Which of 11 films that contain oxygen has an electron affinity of 1.7 eV, within 0.1 eV? We calculate the electron affinity one candidate at a time with revPBE in Quantum ESPRESSO. All calculations start from structures relaxed with PBEsol.

Below is the band gap of each candidate, as found in earlier calculations.

```
candidate       crystal structure    film  band gap (eV)
HfTiO4(001)               P-42_1m  18.5 Å          2.497
AlHO2(010)                   Pnma   7.1 Å          4.036
HfO2(100)                P4_2/nmc   7.1 Å          3.888
Ta2O5(010)                   Pmmn  19.5 Å          1.034
Bi2SeO2(101)               I4/mmm  11.1 Å          1.443
SiO2(001)                  rutile   6.7 Å          2.456
YVO4(110)                I4_1/amd  10.1 Å          2.828
LaTaO4(110)                  C2/m   7.7 Å          4.325
ZnCdO2(010)                Pmc2_1  18.0 Å          0.376
ZrTiPb2O6(010)               Amm2  16.0 Å          2.551
In2O3(0001)                  R-3c  14.6 Å          1.390
```

Past results for films that contain oxygen point the way: a larger band gap has mostly come with a smaller electron affinity, and the choice follows from that.

To start, we calculate Bi2SeO2(101) and get 3.0 eV. The result is too high, so the next band gap should be larger. YVO4(110) has 2.828 eV. It gives 4.6 eV. With YVO4(110), the result went the wrong way despite the rule of thumb. The band gap is not the whole story, but we continue. Being too high, this points towards a larger band gap. The candidate LaTaO4(110), with a band gap of 4.325 eV, gives 1.7 eV. With that, the crystal we were after is found, after three runs.